### Search over biaxial strain in the (001) plane for a target maximum zone-centre phonon frequency without LO shift in HfNbC2 (P4/mmm)

Goal: a maximum zone-centre phonon frequency without LO shift of 664 cm⁻¹ (within 2 cm⁻¹) for HfNbC2 (P4/mmm), reached by changing the biaxial strain in the (001) plane. Calculations were done with PBEsol in the unnamed plane-wave code. The possible settings were 0, +1.5, +3 and +4.5 %, and runs were restricted to these.

Starting at +3 %, we obtained 650 cm⁻¹. The value fell short of the target. To find the direction, we added a run at +1.5 % and obtained 638 cm⁻¹.

The last two runs, joined by a straight line, pointed to about +4.8 %. The next run was at +4.5 %, the nearest available setting, and gave 665 cm⁻¹. This was within the tolerance, so the search ended after three runs.